# Strain along [0001] under uniaxial stress needed for the target minimum optical phonon frequency of NiAs (NiAs type)

We look for the strain along [0001] under uniaxial stress at which NiAs (NiAs type) has a minimum optical phonon frequency of 116.36 cm⁻¹, within 0.60 cm⁻¹. All runs use PBEsol in the unnamed code. The available settings are limited to -1.5, -0.75, 0, +0.75 and +1.5 %.

We start at 0 % and obtain 115.14 cm⁻¹. This is too low, and one run does not show which way to go, so a second run follows at -0.75 %. It gives 113.14 cm⁻¹. A straight line through the last two runs reaches the target at about +0.46 %. The nearest available setting, +0.75 %, gives 117.93 cm⁻¹. The target of 116.36 cm⁻¹ lies between the results for 0 % and +0.75 %, which are neighbouring settings, but neither result is within tolerance. The closest is 0 %, with 115.14 cm⁻¹. A straight line between the two results reaches the target at about +0.33 %.